Among 12 crystals of space group P3m1, one with a band gap of 0.793 eV within 0.050 eV is sought. Candidates are calculated one after the other with HSE03 using VASP 6.6.1. Prior to these calculations, the crystal structures were relaxed with PBEsol. The mean atomic mass of each candidate is already known and is listed in the following table.

| candidate | mean atomic mass (u) |
|---|---|
| Si3Ge2Sn | 58 |
| Mg2Hg4Te3Se3 | 123 |
| Ga2BSb3 | 86 |
| GaAlN2 | 31 |
| AlSbAs2 | 75 |
| Ga3SbAs2 | 80 |
| Ga2BP3 | 41 |
| Si3Ge5 | 56 |
| AlGaSbP | 62 |
| AlIn3As3P | 78 |
| Ga2BAs3 | 63 |
| BePbSeS | 82 |

In selecting candidates, use is made of the observation, based on earlier results for crystals of space group P3m1, that a higher mean atomic mass is mostly associated with a smaller band gap. The calculation for Mg2Hg4Te3Se3, taken first, gives 0.000 eV. Since the result falls short of the target, the next candidate is chosen with a lower mean atomic mass. This is Ga2BSb3, with a mean atomic mass of 86 u, and its calculation yields 0.000 eV. This value is too low, so a crystal with a lower mean atomic mass is considered next: Ga2BAs3, whose mean atomic mass is 63 u. It gives 0.589 eV. A straight line through the last two results places the target at a mean atomic mass of about 55 u. Of the remaining candidates, Si3Ge5 comes nearest, with 56 u, and it gives 0.809 eV. With this result, the crystal sought has been found, the target of 0.793 eV having been met after four runs.